Among 9 oxygen interstitials in crystals that contain carbon, one with a defect formation energy of -1.467 eV, within 0.100 eV, is sought. The defect formation energy is calculated for one candidate at a time at the MACE-MPA-0 level with MACE. The following table lists the candidates together with their maximum shift of a host atom, taken from earlier calculations.

| candidate | crystal structure | defect | max. shift of a host atom (Å) |
|---|---|---|---|
| Hf4C3N | Pm-3m | O interstitial, cell of 33 atoms | 0.309 |
| HfTaNbC3 | I4mm | O interstitial, cell of 31 atoms | 0.281 |
| Hf5C4N | R-3m | O interstitial, cell of 31 atoms | 0.325 |
| TiSiC2 | R3m | O interstitial, cell of 29 atoms | 0.500 |
| GeSiC2 | P6_3mc | O interstitial, cell of 33 atoms | 0.495 |
| Ti5C2N3 | R-3m | O interstitial, cell of 41 atoms | 0.201 |
| Hf3Al4C6 | R-3m | O interstitial, cell of 53 atoms | 0.294 |
| Nb3P2C | R32 | O interstitial, cell of 25 atoms | 0.579 |
| BaCd2SeC | P3m1 | O interstitial, −1% biaxial strain in the (0001) plane, cell of 31 atoms | 0.639 |

Among oxygen interstitials in crystals that contain carbon, a lower defect formation energy has mostly been found together with a larger maximum shift of a host atom in earlier work. The selection is guided accordingly. For the O interstitial in BaCd2SeC, chosen as the starting candidate, the defect formation energy is found to be -4.138 eV. Since this result is too low, a crystal with a smaller maximum shift of a host atom is selected next: the O interstitial in TiSiC2, with 0.500 Å, which gives -1.493 eV. The target of -1.467 eV is thus met by this crystal, and no further candidates were examined.